The task is to find the biaxial strain in the (001) plane at which the Fermi velocity of Cu2AgAu (Pmm2) reaches 9.287 ×10⁵ m/s, within 0.010 ×10⁵ m/s. This is answered by calculations with PBEsol in GPAW 26.7.0. Calculations can be carried out only at the following settings: -1, -0.5, 0, +0.5 and +1 %.

At 0 %, the first calculation yields 9.348 ×10⁵ m/s.

The result lies above the target, and one run alone does not indicate the direction of change. A second run at −0.5 % gives 9.439 ×10⁵ m/s.

Taking the last two runs and assuming a straight line, the target is expected near +0.34 %. The nearest possible setting is +0.5 %, and it gives 9.285 ×10⁵ m/s.

This is within the tolerance, and the search ends here.